Picking one of the crystals of space group Immm that contain lead by its mean nearest-neighbour distance

Out of 10 crystals of space group Immm that contain lead, I wanted one whose mean nearest-neighbour distance came to 2.68 Å within 0.01 Å. I ran PET-OMat-S calculations in UPET, one candidate after another. The mean atomic mass of each candidate was already known and is listed below.

```
candidate   mean atomic mass (u)
HgPb2Se3                     142
ZnPb2TeSe2                   128
HgPb2S3                      119
In5Fe6Pb                      93
HgPb2Te3                     166
CdPb2Se3                     127
SnPb2Se2S                    121
Pb5SeS4                      124
Ga8Pb3                       107
ZnPb2Se3                     119
```

Among crystals of space group Immm that contain lead, earlier results showed mean atomic mass and mean nearest-neighbour distance mostly rising together: a higher mean atomic mass usually meant a larger mean nearest-neighbour distance. This guided the choice.

The search began with Ga8Pb3, for which I got 2.75 Å. Too high, so I moved to a lower mean atomic mass and tried In5Fe6Pb, whose mean atomic mass is 93 u. The result was 2.68 Å. That was within the tolerance of the target, so this crystal was the one I was looking for.